The lattice parameter a of Ga2BAs3 (P3m1) depends on the pressure. Which pressure gives 3.8428 Å, within 0.0010 Å? PBE calculations in VASP are used to find out. Runs are available only at 0, 0.5, 1 and 1.5 GPa.

At 0 GPa, the first run gives 3.8526 Å. The value so far is too high. Since pressure usually shortens the lattice parameters, the next setting is 0.5 GPa. It gives 3.8431 Å. This meets the target of 3.8428 Å. No further runs.